Calculations with HSE06 in VASP are used to find, among 10 films that contain gallium, one whose electron affinity is 3.61 eV within 0.04 eV. Candidates are taken one at a time. All crystal structures were relaxed beforehand with PBE.

For each candidate, the band gap is already known from previous calculations and is tabulated below.

| candidate | crystal structure | film | band gap (eV) |
|---|---|---|---|
| CsGaS2(001) | C2/c | 8.3 Å | 3.615 |
| GaInP2(11-20) | P3m1 | 8.1 Å | 2.389 |
| Ga2SbAs(11-20) | P3m1 | 6.3 Å | 1.125 |
| AlGa2SbAs2(11-20) | P3m1 | 6.3 Å | 0.864 |
| AlGa2Sb2As(010) | Imm2 | 4.3 Å | 1.759 |
| GaInSb2(11-20) | R3m | 6.8 Å | 0.688 |
| GaInAs2(11-20) | P3m1 | 8.4 Å | 1.749 |
| Ga2In2AsPN2(11-20) | – | 8 Å, P at the surface | 1.186 |
| AlGa2As2N(010) | Imm2 | 7.7 Å | 0.904 |
| YSc2GaN4(110) | – | 10 Å, Ga at the surface | 0.933 |

In earlier results for films that contain gallium, a smaller electron affinity was mostly found where the band gap was larger. This relation, limited to films that contain gallium, is used to select candidates.

For Ga2SbAs(11-20), the first candidate, the electron affinity comes out at 4.30 eV. The result is above the target, which points to a crystal with a larger band gap. AlGa2Sb2As(010), whose band gap is 1.759 eV, gives 3.60 eV. This is the crystal sought, as its value is close enough to 3.61 eV.